Which strain along [110] under uniaxial stress gives LuVS4 (I4_1/amd) an effective hole mass of 1.04 mₑ, within 0.01 mₑ? Calculations with PBEsol, carried out in VASP, settle this. Calculations are available only at -3, -2, -1 and 0 %.

A first run at −1 % gives 1.01 mₑ. The result lies below the target. A single run gives no direction, so the next run is at −2 %. This yields 1.04 mₑ. With this value the target is reached within the tolerance. The search is complete.